Which of 12 crystals of space group Cm has a mean nearest-neighbour distance of 2.5179 Å, within 0.0100 Å? We calculate the mean nearest-neighbour distance for one candidate at a time, using PET-OMat-S in UPET. For each candidate, the mean atomic mass is known in advance. The values are listed here.

```
candidate       mean atomic mass (u)
WMoAs2P2                          82
Al3GaAsP3                         40
Zn3HgSe4                          89
Al3Ga3Bi2SbAs3                    88
Al5In3P8                          45
Al5GaAs3P3                        44
Ge5C7                             37
SiGe8SnC2                         63
Ge2TeSe                           88
Al6AsP5                           33
YInN2                             58
Ti4Ni2WMoSi8                      51
```

For crystals of space group Cm, earlier results show that the mean atomic mass and the mean nearest-neighbour distance mostly rise together. So a higher mean atomic mass points to a larger mean nearest-neighbour distance. I chose candidates with this in mind.

Our first candidate is Al5In3P8, with a calculated mean nearest-neighbour distance of 2.4118 Å. Since the result is too low, we look for a higher mean atomic mass. YInN2 has 58 u. Its result is 2.3627 Å. YInN2 did not behave as expected. Its result is further from the target. This shows that mean atomic mass is not the only factor. We keep searching. Since the result is too low, we look for a higher mean atomic mass. WMoAs2P2 has 82 u. Its result is 2.3777 Å. The value is too low, so the next crystal needs a higher mean atomic mass. We try Zn3HgSe4 (89 u) and get 2.5135 Å. This is within the tolerance of the target. So this is the crystal we were looking for.